Controlling the strain normal to the plane of Si3Ge2SnC2 (Pm) with the biaxial strain in the (010) plane: a worked exercise

The strain normal to the plane of Si3Ge2SnC2 (Pm) depends on the biaxial strain in the (010) plane. We look for the biaxial strain in the (010) plane at which it equals −0.82 %, within 0.09 %. All runs use PBEsol in VASP. Only the settings -1.6, -0.8, +0.8 and +1.6 % are available for the calculations.

At +0.8 %, the calculation gives −0.44 %. The value so far is too high. We know that a crystal that is stretched in a plane usually gets thinner across it. This tells us which side to search. The next setting is +1.6 %, and it gives −0.85 %. The tolerance is met. The search took two runs.